Searching crystals that contain barium for a target linear thermal expansion coefficient at 300 K

Among 10 crystals that contain barium, we searched for one with a linear thermal expansion coefficient at 300 K of 19.96 ×10⁻⁶/K, within 0.40 ×10⁻⁶/K, calculating the linear thermal expansion coefficient at 300 K with PBEsol in VASP for one candidate at a time.

The following table lists the candidates together with their shear modulus, taken from earlier calculations.

| candidate | shear modulus (GPa) |
|---|---|
| BaMg2Si2 (I4/mmm) | 41.01 |
| Ba2SbCl (R-3m) | 13.02 |
| Ba2Mg4Bi3As (Cm) | 24.59 |
| Ba2AlGaSi2H2 (Cm) | 41.77 |
| Ba2AsCl (R-3m) | 16.23 |
| BaZn (R-3m) | 16.78 |
| BaGaSiH (P3m1) | 42.27 |
| Ba2SnO4 (I4/mmm) | 54.57 |
| Ba2PCl (R-3m) | 17.20 |
| BaAuAs (P6_3/mmc) | 33.48 |

Earlier results for crystals that contain barium showed that those with a higher shear modulus mostly had a smaller linear thermal expansion coefficient at 300 K. This trend guided the choice of candidates.

The calculation for BaMg2Si2, the first candidate, yielded 14.54 ×10⁻⁶/K.

To raise the result, we selected Ba2Mg4Bi3As, whose shear modulus of 24.59 GPa was lower, and obtained 14.28 ×10⁻⁶/K.

Contrary to the guiding tendency, the result for Ba2Mg4Bi3As moved away from the target. Factors other than the shear modulus evidently played a role, and the search continued. As the result was too low, Ba2SbCl followed, with a lower shear modulus of 13.02 GPa. It gave 27.34 ×10⁻⁶/K.

A straight line through the last two results placed the target at a shear modulus of about 19.56 GPa. Of the remaining candidates, Ba2PCl came closest, with 17.20 GPa, and gave 19.83 ×10⁻⁶/K.

The search among crystals ended here, as this candidate matched the target within the tolerance.